**The band gap we want: a search through crystals that contain nitrogen**

I search 11 crystals that contain nitrogen for a band gap of 2.240 eV, within 0.090 eV. Each candidate gets its own r2SCAN calculation in the unnamed plane-wave code. Earlier calculations give the mean nearest-neighbour distance for each candidate, listed below.

| candidate | structure | mean nearest-neighbour distance (Å) |
|---|---|---|
| Ba3SrH6Se12N2 | P-6 | 1.907 |
| Ta2VRu2N5 | P-6m2 | 2.101 |
| AlGa2N3 | P6_3mc | 1.917 |
| CdWN2 | P6_3/mmc | 2.198 |
| Zr2TiN | P6_3/mmc | 2.475 |
| GaIn3N4 | P3m1 | 2.074 |
| V3CN2 | Amm2 | 1.931 |
| Cu4Se3C4SN4 | R3m | 1.498 |
| Sc3TiN4 | Pm-3m | 2.212 |
| In5AsP3N | Imm2 | 2.467 |
| Y2Sc3Al3N8 | Pmm2 | 2.151 |

For crystals that contain nitrogen, earlier results show the band gap mostly falling as the mean nearest-neighbour distance rises. I use this to pick the next candidate.

The first candidate is Zr2TiN, with a band gap of 0.000 eV.

Since the result lies below the target, I pick Ba3SrH6Se12N2, whose mean nearest-neighbour distance is smaller at 1.907 Å. It gives 0.317 eV.

That is too low, so I take a crystal with a smaller mean nearest-neighbour distance next: Cu4Se3C4SN4, whose mean nearest-neighbour distance is 1.498 Å. It gives 2.288 eV.

That is within the tolerance, so this is the crystal the search was for.